### Finding the biaxial strain in the (0001) plane that gives BiFeO3 (R3c) a chosen volume per atom

At which biaxial strain in the (0001) plane does the volume per atom of BiFeO3 (R3c) come to 12.20 Å³, within 0.03 Å³? Calculations with PBEsol in VASP answer this. Runs are available only at the following settings: -1.2, 0, +1.2 and +2.4 %.

The first calculation is done at 0 % and comes out at 12.10 Å³. So far the result is too low. It is known that stretching a crystal usually gives it more volume, which points the search toward +2.4 %. That run gives 12.45 Å³. From a straight line through the two latest results, the target should be reached at roughly +0.7 %. At +1.2 %, the nearest setting available, the result is 12.27 Å³. Here the search runs out of settings. The result for 0 % and the result for +1.2 % sit on either side of 12.20 Å³, but neither is within the tolerance. Of the two, +1.2 % comes closest with 12.27 Å³. Joining the two results with a straight line reaches 12.20 Å³ near +0.7 %.